# A screen of crystals of space group P3m1 by volume per atom

We looked for a crystal among 9 crystals of space group P3m1 whose volume per atom is 23.11 Å³, with a tolerance of 0.80 Å³. Each candidate was calculated in turn with LDA in CP2K 2026.2.

Here is the mean atomic mass of each candidate, which is known before the search starts.

| candidate | mean atomic mass (u) |
|---|---|
| AlInAsP | 62 |
| Al8Te3Se3S2 | 56 |
| KNa5Sb2 | 50 |
| AgGaS2 | 60 |
| GaB2PN2 | 25 |
| GeC5 | 22 |
| Cd2HgTe3 | 135 |
| CdSiP2 | 51 |
| AlInBN3 | 32 |

For crystals of space group P3m1, a higher mean atomic mass usually goes along with a larger volume per atom, based on earlier results. This helped us choose the next candidate.

The first candidate is GeC5, and its volume per atom comes out as 7.40 Å³.

That falls short of the target. Moving to a higher mean atomic mass, we tried AlInAsP at 62 u, which gives 23.58 Å³.

That is close enough, so this is the one.